The task is to pick from 11 crystals of the WC type the one whose transverse speed of sound comes within 0.080 km/s of 1.642 km/s. Calculations with SevenNet-0 in SevenNet are run for one candidate at a time.

We start from what earlier calculations have already established, namely the volume per atom of each candidate, given in the table that follows.

| candidate | volume per atom (Å³) |
|---|---|
| RhW | 15.289 |
| CuAg | 15.235 |
| NiPd | 13.380 |
| MoC | 10.521 |
| CuIr | 13.563 |
| NbC | 11.899 |
| CoCu | 11.434 |
| MoN | 10.261 |
| CuRh | 13.385 |
| FePd | 14.045 |
| CoRh | 12.608 |

For crystals of the WC type, earlier results indicate that volume per atom and transverse speed of sound mostly run against each other. A larger volume per atom tends to mean a smaller value of transverse speed of sound, and we let this steer the search.

1. The search opens with NiPd, whose transverse speed of sound is 2.173 km/s.
2. The value lies above the target, so the next candidate should have a larger volume per atom. We take FePd, with 14.045 Å³, and obtain 2.183 km/s.
3. This time the rule of thumb fails: FePd lies further from the target than before, so the volume per atom cannot be all that counts. The search continues. We are above the target and therefore move to a larger volume per atom. For CuAg, at 15.235 Å³, we find 1.607 km/s.

With this result the search ends, since the crystal matches the target of 1.642 km/s.